Among 10 crystals of space group Pm, we looked for one with a maximum zone-centre phonon frequency without LO shift of 179.5 cm⁻¹, within 20.0 cm⁻¹. The maximum zone-centre phonon frequency without LO shift was calculated with PET-OMat-S+D3(BJ) in UPET, candidate by candidate.

Earlier work had computed the volume per atom for all candidates. The values follow.

```
candidate    volume per atom (Å³)
Al2InBP4                     18.8
BiSbTe2Se                    31.1
In4TeSe2S                    30.3
Al2InBSb4                    27.3
GaSb3Te4Se2                  28.1
In8Se5S3                     28.3
Ga2B2Sb2AsP                  19.7
Al3Ga2InSb6                  29.9
Al2InBAs4                    21.5
TiSn3Se5S3                   23.5
```

Earlier results for crystals of space group Pm showed a pattern. Those with a larger volume per atom mostly had a lower maximum zone-centre phonon frequency without LO shift. This guided the choice.

First came In4TeSe2S. Its maximum zone-centre phonon frequency without LO shift was 268.7 cm⁻¹.

Above the target. A crystal with a larger volume per atom was needed. We took BiSbTe2Se (31.1 Å³), which gave 167.4 cm⁻¹.

That result lay within the tolerance. This was the crystal looked for, found after two runs.